**Finding a wanted maximum zone-centre phonon frequency without LO shift among crystals of space group Cm**

I sought, among 11 crystals of space group Cm, a crystal with a maximum zone-centre phonon frequency without LO shift of 311.55 cm⁻¹ within 20.00 cm⁻¹. The maximum zone-centre phonon frequency without LO shift was computed with PET-OMAD-S in UPET 0.3.1, one candidate at a time. For each candidate I already have the mean nearest-neighbour distance from previous calculations, which the following table lists.

<table>
<tr><th>candidate</th><th>mean nearest-neighbour distance (Å)</th></tr>
<tr><td>Si5Ge5PbC</td><td>2.25</td></tr>
<tr><td>Ga2In4As3P3</td><td>2.49</td></tr>
<tr><td>TaNbN</td><td>2.14</td></tr>
<tr><td>NbWAsP3</td><td>2.43</td></tr>
<tr><td>Hg6TeSe2S3</td><td>2.59</td></tr>
<tr><td>Ga6Sb5As</td><td>2.58</td></tr>
<tr><td>InBN2</td><td>1.73</td></tr>
<tr><td>W2MoSi4Ge2</td><td>2.60</td></tr>
<tr><td>Zn2Al5Cu3</td><td>2.48</td></tr>
<tr><td>Pb4Te2SeS</td><td>2.96</td></tr>
<tr><td>ScGaInN3</td><td>2.03</td></tr>
</table>

Earlier results for crystals of space group Cm show that those with a larger mean nearest-neighbour distance mostly have a lower maximum zone-centre phonon frequency without LO shift. I use this to guide the choice of the next candidate.

For NbWAsP3, the first candidate, I obtain 415.07 cm⁻¹. As the value is too high, I went on to Ga6Sb5As, whose mean nearest-neighbour distance of 2.58 Å is larger. The calculation gives 234.00 cm⁻¹. The straight line through the previous two points meets the target at a mean nearest-neighbour distance near 2.52 Å. I chose Ga2In4As3P3, at 2.49 Å, as the nearest remaining candidate and found 325.20 cm⁻¹. This crystal is the one sought, and three runs were enough to find it.